The question considered here is at which thickness of a film with (10-10) faces the minimum direct gap of ZnSe (wurtzite) reaches 1.606 eV, to within 0.040 eV. It is answered by calculations with PBEsol in VASP 6.6.1. These calculations start from structures that had been relaxed with PBE. Calculations can be performed only at the following settings: 3.5, 7, 10.5 and 14 Å.

At 3.5 Å, the starting point, the result is 2.205 eV.

The first run used a setting at one end of the available range, and its result was too high. Only settings on one side therefore remain, and the next run uses 10.5 Å, which gives 1.581 eV.

The deviation from the target is within the tolerance, and the search ends here.